At which share of Co replaced by Mn does the density of CoSn (P6/mmm) come to 8.17 g/cm³, within 0.05 g/cm³? We find out with PBEsol in the unnamed plane-wave code. Our data set gives results at 0, 33.3, 50, 83.3 and 100 % only.

At 33.3 % the calculation gives 8.59 g/cm³. The value is too high. One run does not show which way to go, so we try 50 %. It gives 8.47 g/cm³. We are closer but not there. So we continue to 100 % and get 8.05 g/cm³. We draw a straight line through the last two results. It hits the target near 86 %. We run at 83.3 %, the closest setting, and get 8.20 g/cm³. This is close enough. We end the search here.